The task is to find, among 8 crystals of space group C2 that contain carbon, one with a formation energy of -0.64 eV/atom, to within 0.07 eV/atom. Each candidate is calculated separately with PBE in GPAW. The table below lists the volume per atom of each candidate, taken from earlier calculations.

```
candidate    volume per atom (Å³)
NaLiC2                       15.7
Al4Ga8C3                     19.7
Al10Ga2C3                    19.6
Ge2CO6                       11.7
Si3GeC2                      13.7
Si2CO6                       10.7
SiGe7Sn2C10                  12.9
GeSnPb6C4                    24.1
```

For crystals of space group C2 that contain carbon, previous results suggest a simple guide: where the volume per atom is larger, the formation energy is mostly higher as well. The candidates are picked with this in mind. For SiGe7Sn2C10, the first candidate, the calculated formation energy is 0.43 eV/atom. Since the result lies above the target, we turn to a crystal with a smaller volume per atom. This is Si2CO6, at 10.7 Å³, and it gives -2.05 eV/atom. The last two points, on a straight line, reach the target at a volume per atom near 12.0 Å³. The nearest candidate still untried is Ge2CO6 (11.7 Å³), which gives -1.33 eV/atom. After three runs, the search ends without a match. The results so far and the rule that guided the search place the wanted crystal at a volume per atom between 11.7 Å³ and 12.9 Å³, yet none of the untried candidates falls in that range. The closest result was that of Ge2CO6, at -1.33 eV/atom.